For Cr3Rh (Pm-3n), the biaxial strain in the (001) plane giving an in-plane stress of 2.586 GPa within 0.600 GPa is located with HISS calculations in the unnamed plane-wave code. Calculations can be carried out only at -1, -0.5, +0.5 and +1 %.

The calculation at -0.5 % yields -3.141 GPa. It is known that more stretching needs more tensile stress. With the current value too low, +1 % was therefore chosen next, and 5.592 GPa was obtained. A linear estimate from the last two runs puts the target near +0.48 %. At +0.5 %, the closest setting available, 2.887 GPa is obtained. Since the target is reached within the tolerance, the search is complete.